This part of the data set looks for a crystal among 9 point defects in crystals that contain nickel whose defect formation energy is -0.7 eV, to within 0.1 eV. Candidates are calculated one after the other with PET-OMAD-S in UPET 0.3.1. Values of the maximum shift of a host atom for all candidates, taken from earlier calculations, appear in the following table.

| candidate | crystal structure | defect | max. shift of a host atom (Å) |
|---|---|---|---|
| In3Ni2 | P-3m1 | In vacancy (6-fold site), cell of 29 atoms | 0.21 |
| NiB | Cmcm | N interstitial, cell of 25 atoms | 0.62 |
| Ti4NiPt3Si8 | Pm | Si vacancy (next to 4 Pt and 2 Ti), cell of 31 atoms | 0.36 |
| TiNiSi4 | R-3m | Si-on-Ti antisite, cell of 24 atoms | 0.08 |
| NiRu | R-3m | Ni-on-Ru antisite, cell of 32 atoms | 0.03 |
| CoNi2B3 | Amm2 | B vacancy (site 3 of 4), cell of 35 atoms | 0.06 |
| Ni2SiGe | Pmm2 | H interstitial, cell of 33 atoms | 0.30 |
| InNi2CuSb | P3m1 | C interstitial, cell of 31 atoms | 0.96 |
| ZnNiCu2 | P4/mmm | Cu vacancy, −1.6% biaxial strain in the (001) plane, cell of 31 atoms | 0.06 |

The choice of candidates followed a trend seen in earlier results for point defects in crystals that contain nickel, where a larger maximum shift of a host atom mostly comes with a higher defect formation energy.

For the B vacancy in CoNi2B3, the first crystal tried, the result is 0.2 eV.

To bring the value down, the search turns to the Ni-on-Ru antisite in NiRu, which has a smaller maximum shift of a host atom of 0.03 Å. Its result is -0.7 eV.

This crystal is therefore the one the search was looking for, found after two runs.